## Search for the strain along [100] under uniaxial stress that gives AgAu (P4/mmm) the wanted transverse strain

Using CP2K 2026.2 with PBE+D3(BJ), a series of runs for AgAu (P4/mmm) was made to locate the strain along [100] under uniaxial stress that gives a transverse strain of 0.964 % to within 0.100 %. Runs are restricted to -3, -1.5, +1.5 and +3 %.

At −1.5 %, the initial value is 0.527 %.

The value obtained so far is too low. Since a crystal that is stretched in one direction usually shrinks across it, the next run uses −3 %, which gives 1.015 %. This lies within the tolerance, so the search ends here.